The task is to find the biaxial strain in the (001) plane at which CoSe (NiAs type) has a strain normal to the plane of 1.454 %, to within 0.200 %. Calculations with MACE-MPA-0, run in MACE, are used for this. For this question, the available settings are -2, -1, +1 and +2 % only.

We begin at -1 %, which yields 0.899 %. So far the value is too low. It is known that a crystal that is stretched in a plane usually gets thinner across it. The search therefore moves to -2 %, with the result 1.833 %. Results for the neighbouring settings -2 % and -1 % enclose the target of 1.454 %, but no available setting lies within the tolerance. The best result is that of -2 %: 1.833 %. A linear estimate places the target at about -1.6 %.